**Biaxial strain in the (0001) plane as a control on the volume per atom of GaN (wurtzite)**

Which biaxial strain in the (0001) plane gives GaN (wurtzite) a volume per atom of 11.019 Å³, within 0.030 Å³, is the question here, and calculations with r2SCAN in the unnamed code settle it. Runs are available at -2, -1, 0, +1 and +2 % and at no other settings.

A first run at −1 % returns 11.197 Å³.

The current result is too high, and stretching a crystal usually gives it more volume. The next run therefore uses −2 % and yields 11.025 Å³. With this result inside the tolerance, the search concludes.